Calculations with PBEsol+U in VASP are used to find the thickness of a film with (11-20) faces at which the work function of TiO (WC type) comes to 3.581 eV, allowing a deviation of 0.020 eV. The crystal structures had previously been relaxed with PBEsol, and these calculations were made on the relaxed structures. The available settings are restricted to 4.2, 5.6, 7 and 8.4 Å, and no intermediate values can be computed.

The first run, at 8.4 Å, gives 4.032 eV. The next run uses 5.6 Å and gives 3.956 eV. It was chosen because the first run, at a setting at one end of the range, had given a value that was too high, which left only settings on one side. Although the change moved toward the target, it fell short, so the search proceeds further, to 4.2 Å. The result there is 3.569 eV. The deviation from the target is within the tolerance, and the search ends here.